The task is to determine the pressure that brings the density of Hf2Pb2N3F3 (Pmmm) to 9.835 g/cm³, allowing a deviation of 0.050 g/cm³. Each run is a PBE calculation in the unnamed code. Consider only 0, 4, 8, 12 and 16 GPa, since runs at any other setting are not possible here.

The run at 0 GPa returns 9.506 g/cm³. The value so far is too low. Since pressure raises the density, the next setting is 8 GPa. It gives 10.076 g/cm³.

A straight line through the last two runs reaches the target at about 4.6 GPa. The nearest available setting is 4 GPa, which gives 9.804 g/cm³. The result is within the tolerance of the target value, so no further run is needed. The search took three runs.

For reference, every run is collected in the following table, in order of execution.

| pressure (GPa) | density (g/cm³) |
|---|---|
| 0 | 9.506 |
| 8 | 10.076 |
| 4 | 9.804 |